Calculations with RPBE in VASP were used to determine the volume per atom for which Ca (bcc) reaches a pressure of -0.1 GPa, within 0.2 GPa. The available runs are restricted to 39.127, 40.905, 42.685, 44.462, 46.241 and 48.019 Å³, and intermediate settings were not computed.

We started at 39.127 Å³, which gives 2.5 GPa. Given that a smaller volume means a higher pressure, a value that is too high points toward 44.462 Å³, and the run there gave 0.0 GPa. This lies within the tolerance around the target of -0.1 GPa, so the search ends after two runs.